Among 11 crystals that contain bismuth, one with an effective electron mass of 0.82 mₑ to within 0.03 mₑ is sought. Candidates are calculated one after another, using LDA in SIESTA. The calculations used structures previously relaxed with PBE. The band gap of each candidate is known from earlier calculations and is listed below.

```
candidate     structure  band gap (eV)
Bi2Sb2Te5Se          Cm            0.4
Rb2Al2Bi2O7       P-3m1            3.0
Li2NbBiO6           R-3            1.1
BaSrMg4Bi4        P-3m1            0.4
Bi3AsO7             P-1            1.9
LiBiO3             R-3c            0.4
Rb2Al2BiSbO7       P3m1            3.1
KSn2BiO6           Amm2            0.6
KZr2BiO6           C2/m            2.9
TaSn2BiO6         Fm-3m            0.5
TaPb2BiO6         Fm-3m            0.7
```

Earlier results for crystals that contain bismuth show that those with a larger band gap mostly have a larger effective electron mass. This guides the choice of candidates.

Bi3AsO7 is calculated first. Its effective electron mass is 0.91 mₑ. This is above the target, so a crystal with a smaller band gap is taken next: Li2NbBiO6, with a band gap of 1.1 eV. It gives 0.81 mₑ. The target of 0.82 mₑ is met by Li2NbBiO6, which gives 0.81 mₑ.